The task is to find the biaxial strain in the (0001) plane at which the volume per atom of CsLaS2 (R-3m) reaches 33.91 Å³, within 0.06 Å³. We answer this with PBE calculations in GPAW. Calculations are available only at the following settings: 0, +1, +2 and +3 %.

At 0 %, the first calculation gives 33.07 Å³.

The current value is too low. Since stretching a crystal usually gives it more volume, the next setting has to lie on the side that corrects this, which is +2 %. It gives 33.93 Å³.

The result is within the tolerance, which ends the search.

An interpolation between the runs puts the exact value of 33.91 Å³ at about +1.95 %.